It is asked which of 12 crystals that contain sulfur has a cohesive energy of 3.92 eV/atom, within 0.04 eV/atom. The cohesive energy is calculated with r2SCAN in VASP for one candidate at a time. The table below lists the mean nearest-neighbour distance of the candidates, as obtained in earlier calculations.

```
candidate   structure  mean nearest-neighbour distance (Å)
In2TeS4          I4/m                                2.528
SiS2           rutile                                2.220
SnSeS      I2_12_12_1                                2.459
AgGaS2           P3m1                                2.442
AlAgS2           P3m1                                2.409
AlCuS2           R-3m                                2.202
SnS2            I-42d                                2.411
CuBS2           I-42d                                2.026
MgCdSeS          Pmm2                                2.512
MgS         NiAs type                                2.601
Ga2S3            Imm2                                2.249
ZnCdSeS          Pmm2                                2.436
```

For crystals that contain sulfur, a larger mean nearest-neighbour distance has mostly been found to go with a lower cohesive energy in earlier results, and the choice of the next candidate is guided accordingly.

For the first candidate, AgGaS2, the calculation gives 3.39 eV/atom. This result is too low, so a crystal with a smaller mean nearest-neighbour distance is taken next: Ga2S3, with a mean nearest-neighbour distance of 2.249 Å. It gives 3.71 eV/atom. Since the value falls short of the target, a candidate with a smaller mean nearest-neighbour distance is chosen, namely AlCuS2 (2.202 Å). The calculation yields 4.19 eV/atom. A linear estimate from the last two results puts the target at a mean nearest-neighbour distance of about 2.228 Å. The closest remaining candidate is SiS2 (2.220 Å), for which 3.90 eV/atom is obtained. With this, the crystal that was sought has been found.